## Tuning the mean nearest-neighbour distance of Co3Pt2 (P-3m1) by biaxial strain in the (0001) plane

At what biaxial strain in the (0001) plane does Co3Pt2 (P-3m1) attain a mean nearest-neighbour distance of 2.499 Å, to within 0.001 Å? Calculations with PBEsol in GPAW are used to answer this. Calculations are available only at the following settings: -1.5, -0.75, 0, +0.75 and +1.5 %.

Starting at 0 %, one obtains 2.502 Å. So far the value is too high. It is known that stretching a crystal usually moves its atoms apart. The search therefore moves to -0.75 %, and the result is 2.498 Å. The target of 2.499 Å is thereby met within the tolerance, and the search stops here. Exactly 2.499 Å would, by interpolation between the runs, correspond to a setting of about -0.562 %.